This report covers a search among 10 crystals of three elements for an effective hole mass of 1.85 mₑ within 0.07 mₑ. Each candidate is calculated separately with PBE in VASP. The minimum direct gap of each candidate is known from earlier calculations and is listed below.

```
candidate,structure,minimum direct gap (eV)
HfCO4,Cc,4.5
LaInO3,Pnma,2.7
Ga5In2P7,R3m,0.8
Sc2SeO2,I4/mmm,2.0
Al4GaAs5,Imm2,1.4
HfGe3F10,Pmmm,3.0
TiPbSe3,Amm2,0.7
LaAlO3,I4/mcm,3.7
HfSn3O8,Cmmm,1.6
SnTeO4,Cmmm,1.7
```

In earlier results for crystals of three elements, minimum direct gaps and effective hole masses mostly moved in the same direction: a larger minimum direct gap, a larger effective hole mass. This trend guides the selection here.

The search begins with SnTeO4, for which the result is 0.62 mₑ. Since the result is below target, HfGe3F10 is chosen for its larger minimum direct gap of 3.0 eV. It gives 1.85 mₑ. This is the crystal that was looked for, and the search ends.